Finding a specified Fermi velocity among crystals with the bcc structure

The question is which of 14 crystals with the bcc structure has a Fermi velocity of 8.119 ×10⁵ m/s, within 0.500 ×10⁵ m/s. We calculate the Fermi velocity for one candidate at a time, with LDA in SIESTA 5.4.2. The following table gives, for each candidate, the volume per atom as found in earlier calculations.

```
candidate  volume per atom (Å³)
Ru                        13.60
Ti                        15.95
Au                        16.63
Mg                        21.37
Bi                        30.08
Hf                        20.31
Al                        16.37
Tl                        27.72
Pb                        29.57
Pt                        14.92
Co                        10.25
Mo                        15.14
Ta                        17.18
Ag                        16.17
```

To guide the choice, we rely on a trend seen in earlier results for crystals with the bcc structure: where the volume per atom is larger, the Fermi velocity is mostly higher as well.

1. For Co, the first candidate, the Fermi velocity is 2.951 ×10⁵ m/s.
2. That is too low, so a crystal with a larger volume per atom is next: Au, with a volume per atom of 16.63 Å³. It gives 14.581 ×10⁵ m/s.
3. A straight line through the two latest points gives a volume per atom of about 13.09 Å³. The nearest candidate left is Ru (13.60 Å³), which gives 3.848 ×10⁵ m/s.
4. From a linear estimate through the two most recent results, the target should lie at a volume per atom of about 14.81 Å³. The next candidate is Pt, with 14.92 Å³, and it gives 7.096 ×10⁵ m/s.
5. A straight line through the last two results puts the target at a volume per atom of about 15.34 Å³. Of the remaining candidates, Mo (15.14 Å³) comes nearest. It gives 8.072 ×10⁵ m/s.

This crystal is therefore the one we were looking for, and the search ends after five runs.